**Which biaxial strain in the (001) plane brings the density of SnO (P4/nmm) to its target value**

The question for this part of the work was at what biaxial strain in the (001) plane the density of SnO (P4/nmm) comes to 6.435 g/cm³, within 0.010 g/cm³. We answered it with revPBE+D3(BJ) calculations in CP2K 2026.2. The calculations could only be carried out at -1.6, -0.8, 0, +0.8 and +1.6 %, so the answer has to be read from these settings.

At +0.8 %, the first calculation returned 6.306 g/cm³. Since stretching a crystal usually lowers its density, and the value found so far was too low, the search shifted to -0.8 %, where the result was 6.442 g/cm³. The result matches the target of 6.435 g/cm³ within the tolerance, and with two runs made the search was finished.